The aim is to find the biaxial strain in the (001) plane at which HfTi3O8 (Cm) has a minimum direct gap of 2.97 eV, to within 0.02 eV. Each run uses PBE in CP2K 2026.2. Results can be obtained at -2.25, -1.5, -0.75 and 0 %, but not at intermediate settings.

At 0 %, the starting point, the result is 2.57 eV. A value too low at the extreme setting leaves settings on one side only. Of these, −1.5 % comes next. Its result is 2.89 eV. Since the last change fell short of the target, the search goes further, to −2.25 %. It yields 2.97 eV. This is within the tolerance, and the search ends.